Search over share of Te replaced by Se for a target volume per atom in AlAgSiTe4 (I-4)

The question for this part of the work was at what share of Te replaced by Se the volume per atom of AlAgSiTe4 (I-4) comes to 31.087 Å³, within 0.300 Å³. We answered it with r2SCAN calculations in the unnamed plane-wave code. The set of settings we were able to run comprises 0, 25, 50, 75 and 100 % and nothing else.

At 100 %, the first calculation returned 24.759 Å³. Since the first result was too low and had come from a setting at the edge of the range, every remaining candidate lay on a single side of it. The search moved to 75 %, and this run gave 26.432 Å³. A straight line through the last two runs reaches the target at about 5 %. The nearest available setting is 0 %, and the run there gave 31.143 Å³. This lies within the tolerance, so the search ended here after three runs.